Matching a target density of states near the Fermi level within films that contain germanium

Using PBEsol in Quantum ESPRESSO 7.5, I calculate the density of states near the Fermi level of one candidate at a time, looking among 16 films that contain germanium for a value of 0.30 states/eV per atom within 0.03 states/eV per atom.

The table below lists the mean nearest-neighbour distance of every candidate, taken from earlier calculations.

```
candidate        crystal structure    film  mean nearest-neighbour distance (Å)
Ni3Ge2(11-20)                P-6m2   5.8 Å                                2.355
PdPtSiGe(010)               Pmc2_1  12.2 Å                                2.438
TiGe2(100)                    Fddd   3.8 Å                                2.516
TaGe2(0001)                 P6_222  13.5 Å                                2.608
Hf2Ge(101)                  I4/mcm  10.2 Å                                2.737
MnAlGe(100)                 P4/nmm   3.9 Å                                2.498
VGeO4(100)                    Cmmm   9.5 Å                                1.841
Mn3Ge(111)              Cu3Au type   4.1 Å                                2.353
Si4Ge2SnC3(100)              I-4m2   5.2 Å                                1.982
SiGePbC(11-20)                 R3m   5.7 Å                                2.074
NiPdGe2(010)                Pmc2_1  12.0 Å                                2.397
ZnRu2Ge(110)                P4/mmm   8.4 Å                                2.531
CoNiSiGe(010)               Pmc2_1  11.6 Å                                2.262
TiSiGe(110)                   F222   4.2 Å                                2.496
Pt2SiGe(100)                Pmn2_1   5.4 Å                                2.404
TiWGe(10-10)                 P-62m   6.1 Å                                2.521
```

For films that contain germanium, earlier results show mean nearest-neighbour distance and density of states near the Fermi level mostly rising together: a larger mean nearest-neighbour distance usually means a higher density of states near the Fermi level. I pick candidates accordingly.

My first run is for TiGe2(100). The density of states near the Fermi level is 0.67 states/eV per atom. The result is above the target. Next is CoNiSiGe(010), whose mean nearest-neighbour distance is smaller at 2.262 Å. It gives 0.36 states/eV per atom. Too high. I pick SiGePbC(11-20), with a smaller mean nearest-neighbour distance of 2.074 Å, and get 0.55 states/eV per atom. The run for SiGePbC(11-20) goes against the tendency. Other factors besides the mean nearest-neighbour distance matter. As the result exceeds the target, the next candidate should have a smaller mean nearest-neighbour distance. VGeO4(100), with 1.841 Å, yields 0.30 states/eV per atom. This meets the target: VGeO4(100), with 0.30 states/eV per atom. I needed four runs.